We look for the share of Ga replaced by Al that brings the lattice parameter c of Ga3InO6 (R3) to 13.56 Å (tolerance 0.02 Å), calculating with LDA in VASP 6.6.1. The available settings are 0, 33.3, 66.7 and 100 %, and no others.

Run one is at 100 % and yields 13.21 Å.

We started at the end of the range, and the result came out too low. That leaves settings on one side only. Next is 33.3 %, which gives 13.51 Å.

The last step helped but fell short, so we go on to 0 %, which gives 13.56 Å.

That matches 13.56 Å within the tolerance, so no more runs are needed.